# Finding a target electron affinity among films with (11-20) faces

The question was which of 13 films with (11-20) faces comes to an electron affinity of 4.09 eV, within 0.09 eV. I calculated the electron affinity one candidate at a time with rSCAN in VASP 6.6.1. Before these calculations, the structures were relaxed with PBE.

Each candidate's band gap was already available from earlier calculations, and the table below lists them.

```json
[
  {"candidate": "SiPbC2(11-20)", "crystal structure": "P3m1", "film": "5.1 Å", "band gap (eV)": 0.4},
  {"candidate": "GaInBiAs(11-20)", "crystal structure": "R3m", "film": "8.9 Å", "band gap (eV)": 0.7},
  {"candidate": "ZnGeN2(11-20)", "crystal structure": "R3m", "film": "9.7 Å", "band gap (eV)": 0.4},
  {"candidate": "BeSe(11-20)", "crystal structure": "wurtzite", "film": "11.0 Å", "band gap (eV)": 3.6},
  {"candidate": "Al5As3P2(11-20)", "crystal structure": "R3m", "film": "4.0 Å", "band gap (eV)": 2.4},
  {"candidate": "In2BiSb(11-20)", "crystal structure": "–", "film": "7 Å, Bi at the surface", "band gap (eV)": 0.4},
  {"candidate": "Ge2SnTe2Se(11-20)", "crystal structure": "P3m1", "film": "8.5 Å", "band gap (eV)": 0.9},
  {"candidate": "BiSb(11-20)", "crystal structure": "R3m", "film": "11.2 Å", "band gap (eV)": 0.2},
  {"candidate": "BaPbSeS(11-20)", "crystal structure": "R3m", "film": "9.0 Å", "band gap (eV)": 2.2},
  {"candidate": "GaAl3N4(11-20)", "crystal structure": "P3m1", "film": "7.9 Å", "band gap (eV)": 2.7},
  {"candidate": "Li2NbSbO6(11-20)", "crystal structure": "R-3", "film": "10.4 Å", "band gap (eV)": 2.5},
  {"candidate": "ZnBeO2(11-20)", "crystal structure": "P3m1", "film": "5.9 Å", "band gap (eV)": 3.0},
  {"candidate": "GaAlN2(11-20)", "crystal structure": "R3m", "film": "7.9 Å", "band gap (eV)": 2.2}
]
```

Since earlier results for films with (11-20) faces show that a larger band gap mostly comes with a smaller electron affinity, I let this guide the choice.

1. To begin with I took GaAlN2(11-20), which gave 3.72 eV.
2. Since the result was below the target, I moved to Ge2SnTe2Se(11-20), with a smaller band gap of 0.9 eV, and got 4.12 eV.

This is therefore the crystal the search was meant to find, reached after two runs.